At which thickness of a film with (100) faces does CoPtSi2 (Pmn2_1) reach a surface energy of 1.800 J/m², within 0.004 J/m²? We answer this with MACE-MPA-0 calculations in MACE 0.3.16. Runs can only be done at 5.1, 6.8, 8.6 and 10.3 Å.

We start at 10.3 Å and obtain 1.881 J/m². Starting from an extreme setting left just one direction open once the first value proved too high. Next in line is 6.8 Å, which yields 1.858 J/m². The step went the right way but not far enough, so we go on to 5.1 Å. It gives 1.801 J/m². The target of 1.800 J/m² is thus met within the tolerance after three runs.